**Finding the share of Hg replaced by Cu that gives Hg4TeSe2S (Amm2) a chosen lattice parameter a**

The aim here is a lattice parameter a of 4.33 Å for Hg4TeSe2S (Amm2), to within 0.01 Å, by adjusting the share of Hg replaced by Cu. Each trial is a calculation with PET-OMAD-S in UPET. It helps to keep in mind that the calculations cover just 0, 6.25, 12.5 and 25 %, and nothing beyond these settings.

A first calculation at 0 % yields 4.35 Å. The first run already used a setting at one end of the available range, and its result came out too high. That leaves only settings on one side to try, so the next run uses 12.5 %. It gives 4.25 Å.

With the target caught between 0 % and 12.5 %, a run at 6.25 % comes next. The result is 4.30 Å. No available setting hits the target. The neighbouring settings 0 % and 6.25 % bracket 4.33 Å, yet both results miss it by more than the tolerance allows. The nearest is 0 %, which gives 4.35 Å, and a linear estimate between them places the target at roughly 2.5 %.